Calculations with rigid-ion Morse in LAMMPS are used to find the pressure at which SrZrO3 (cubic perovskite) has a maximum zone-centre phonon frequency without LO shift of 904.20 cm⁻¹, to within 3.00 cm⁻¹. At settings other than 0, 1.5, 3 and 6 GPa, no runs could be done.

The search begins at 0 GPa, and the result there is 872.10 cm⁻¹. With the first run at the limit of the range and its value too low, only the settings on the far side were left to try. 3 GPa came next and gave 905.04 cm⁻¹. The difference from the target is within the tolerance, and the search was complete after two runs. An interpolation between the runs gives about 2.92 GPa as the setting for exactly 904.20 cm⁻¹.